At which share of P replaced by As does the lattice parameter a of Ni2P (P-62m) reach 5.913 Å, within 0.020 Å? We answer this with calculations using MACE-MPA-0 in MACE. For this question, the set of allowed settings is fixed: 0, 33.3, 66.7 and 100 %.

Run 1 is at 0 % and gives 5.855 Å.

The result of the first run, made at the edge of the range of settings, was below the target. This leaves settings on one side only. Of these, 33.3 % is run next, with the result 5.978 Å.

Here the search stops without success. The closest result is 5.855 Å, from 0 %. It is one of two neighbouring settings, 0 % and 33.3 %, whose results lie on either side of the target of 5.913 Å. Neither is within the tolerance. A straight line between these two results meets the target at about 16 %.